Which biaxial strain in the (001) plane gives ScGaN2 (Cm) a volume per atom of 11.73 Å³? We accept any result within 0.02 Å³. To find out, we run LDA calculations in VASP 6.6.1. Only the following settings can be chosen for a run: -2.25, -1.5, -0.75 and 0 %.

We begin at 0 %. The first run gives 12.07 Å³. The current value is too high. Here the physics helps, since stretching a crystal usually gives it more volume. The next setting is therefore -1.5 %. It gives 11.84 Å³.

Draw a straight line through the last two runs. It reaches the target at about -2.22 %. The nearest available setting is -2.25 %, which gives 11.72 Å³. That is what we wanted. The target of 11.73 Å³ is reached within the tolerance, and the search ends after three runs.